### On the shear strain between [100] and [001] at which Mo3SnTe8 (Pmm2) attains a set mean nearest-neighbour distance

The shear strain between [100] and [001] is to be found at which Mo3SnTe8 (Pmm2) has a mean nearest-neighbour distance of 2.743 Å, within 0.001 Å. Calculations are done with LDA in CP2K. No settings other than 0, +2.25, +4.5 and +6.75 % are available for runs.

A first run at 0 % gives 2.755 Å.

An extreme setting was used first and produced a result above the target. Only one side of the range is left to search. +4.5 % gave 2.742 Å. With this, the target of 2.743 Å is matched within the tolerance. The search ends here.